This section searches 10 tungsten-doped crystals that contain silicon for one with a substitution energy of 1.17 eV. A deviation of 0.07 eV is allowed. Each candidate is calculated separately with PBEsol in VASP 6.6.1. We begin with known values. The following table gives the change in volume per atom of each candidate from earlier calculations.

```
candidate   crystal structure                     defect  change in volume (%)
Zr4Co7Si6               Im-3m  W-doped, cell of 34 atoms                 -1.36
ZrTiSi2Ge2                 P2  W-doped, cell of 24 atoms                 -2.66
TiTaSi4                  Amm2  W-doped, cell of 30 atoms                 -0.50
MoSiGe                   I4mm  W-doped, cell of 27 atoms                  0.08
Ti5Si3               P6_3/mcm  W-doped, cell of 32 atoms                 -0.22
ScNbSi4                I4/mmm  W-doped, cell of 24 atoms                 -0.90
Ti3V2Si3             P6_3/mcm  W-doped, cell of 32 atoms                  0.80
Ti2Pd3Si2                 R3m  W-doped, cell of 28 atoms                 -0.03
TaNbSi2                  Pmm2  W-doped, cell of 32 atoms                 -0.35
Zr3Ti2Si3            P6_3/mcm  W-doped, cell of 32 atoms                 -0.44
```

We use a trend to guide the search. For tungsten-doped crystals that contain silicon, earlier results link a larger change in volume per atom to a lower substitution energy in most cases. For the first run, I chose W-doped ScNbSi4. Its calculated substitution energy is 1.46 eV. The last result is above the target. So I looked for a larger change in volume per atom. W-doped TiTaSi4 has a change in volume per atom of -0.50 % and gives 1.21 eV. The result lies within the tolerance. This crystal is the answer, found after two runs.